Search for the share of Al replaced by Ga at which InAlN2 (R-3m) reaches a target Young's modulus

At which share of Al replaced by Ga does the Young's modulus of InAlN2 (R-3m) reach 155.37 GPa, within 7.00 GPa? Calculations with PBE in the unnamed code answer this. Calculations can be run at 0, 33.3, 66.7 and 100 % only.

Starting at 66.7 % gives 245.78 GPa. Too high. With one run the direction is unknown, so a second run is made at 0 %: 304.77 GPa.

The result moved away from the target, so 100 %, on the other side, is next: 159.53 GPa. That is close enough to the target, so the search stops here.